Transverse strain of Y2C (R-3m) as a function of strain along [0001] under uniaxial stress

For Y2C (R-3m), the strain along [0001] under uniaxial stress is sought at which the transverse strain equals -0.161 % within 0.030 %. All runs use PBEsol in GPAW. Of all possible settings, only -3, -1.5, +1.5 and +3 % are covered by calculations.

The search begins at -3 %, with a result of 0.386 %. At this point the value is too high. From physics, a crystal that is stretched in one direction usually shrinks across it, so -1.5 % comes next, with a result of 0.180 %. On a straight line through the previous two results the target falls at about +1.0 %. Running at +1.5 %, the nearest setting, gives -0.160 %. With that, the result lies within the tolerance, and the search stops after three runs.